For Si (P6_3/mmc), the strain along [1-100] under uniaxial stress was sought at which the mean nearest-neighbour distance equalled 2.3513 Å to within 0.0007 Å. The mean nearest-neighbour distance was calculated with PBEsol using VASP. No settings other than -1, -0.5, 0, +0.5 and +1 % could be used for the runs.

Starting at +0.5 %, the calculation gave a value of 2.3500 Å. The current value was too low, and because stretching a crystal usually moves its atoms apart, the search turned to the side this implied. At +1 % the result was 2.3517 Å. The value was within the tolerance, so the search concluded after two runs.